Which of 8 crystals of space group P4/mmm that contain palladium has a Fermi velocity of 9.873 ×10⁵ m/s within 0.100 ×10⁵ m/s? Fermi velocity is calculated one candidate at a time with LDA in Quantum ESPRESSO.

Known volumes per atom of the candidates, taken from earlier calculations, are listed below.

```
candidate,volume per atom (Å³)
HgPd,16.5
FePd,12.8
NiPd,12.3
CdPdO2,11.8
CoPd,12.3
MnPd,13.9
BaPdO2,15.2
TaPd,15.4
```

The search is guided by earlier results for crystals of space group P4/mmm that contain palladium: where the volume per atom is larger, the Fermi velocity is mostly higher as well.

For BaPdO2, the first candidate, Fermi velocity is 2.919 ×10⁵ m/s. Below the target, so a larger volume per atom is tried next. HgPd, at 16.5 Å³, gives 9.898 ×10⁵ m/s. Close enough to 9.873 ×10⁵ m/s, so this is the crystal sought.